### Finding the strain along [001] under uniaxial stress at which AgCl (rock salt) has the desired volume per atom

At what strain along [001] under uniaxial stress does the volume per atom of AgCl (rock salt) reach 21.36 Å³, within 0.02 Å³? This is determined by calculations with PET-MAD-S 1.6 in UPET 0.3.1. The runs are restricted to the settings -1.5, 0, +1.5 and +3 %. Intermediate values cannot be computed.

The search begins at +1.5 %, with a result of 21.57 Å³. As stretching a crystal usually gives it more volume, and the present result is too high, the setting -1.5 % lies on the appropriate side. Its run gives 21.37 Å³. This value meets the tolerance, and no further runs are needed.